## Selecting from crystals of three elements by volume per atom

The question was which of 12 crystals of three elements had a volume per atom of 18.60 Å³, within 0.80 Å³. The volume per atom was calculated for one candidate at a time with LDA in CP2K 2026.2.

The table below gives the mean atomic mass of every candidate, which was known beforehand.

```
candidate     structure  mean atomic mass (u)
Ga3Sb2P            Imm2                    81
GaAlP2            P-4m2                    40
Cd3Se2S            Imm2                    88
Si2SnC3            Imm2                    35
ScAl2N3           P-3m1                    23
GeSiC2             P3m1                    31
InAlSb2             R3m                    96
ZrNiSn     half-Heusler                    90
Si2CO6             C222                    18
TiSiC2             P3m1                    25
SiSn3C2            P3m1                    68
In2IBr             Amm2                   109
```

Among crystals of three elements, earlier results had shown that a higher mean atomic mass was mostly accompanied by a larger volume per atom. I used this to choose the next candidate.

The calculation for Ga3Sb2P, the first candidate, gave 24.81 Å³.

As the result lay above the target, SiSn3C2 was taken next for its lower mean atomic mass of 68 u, and it gave 17.89 Å³.

The search therefore ended with this crystal, which came within the tolerance of the target.